Problem: find a crystal among 9 crystals with the Heusler structure with a minimum optical phonon frequency of 175 cm⁻¹, within 4 cm⁻¹. Method: calculate the minimum optical phonon frequency with PBEsol in GPAW, candidate by candidate.

Earlier calculations give the bulk modulus of each candidate, as listed in the table below.

```
candidate  bulk modulus (GPa)
LiPd2Bi                 101.6
Fe2ReSi                 289.6
CsNa2As                  21.0
KNa2As                   22.8
AlGaRu2                 225.9
LiGa2Ni                 105.4
VAlFe2                  237.7
Al2CuIr                 185.2
Li2AgSn                  48.4
```

Among crystals with the Heusler structure, a higher bulk modulus mostly goes with a higher minimum optical phonon frequency, according to earlier results. We use this to choose the next candidate.

Our first choice is CsNa2As, and its minimum optical phonon frequency is 62 cm⁻¹. To bring the value up, we pick a crystal whose bulk modulus is higher: AlGaRu2, at 225.9 GPa. The result is 173 cm⁻¹. This crystal meets the target of 175 cm⁻¹ within the tolerance, so it is the one we wanted.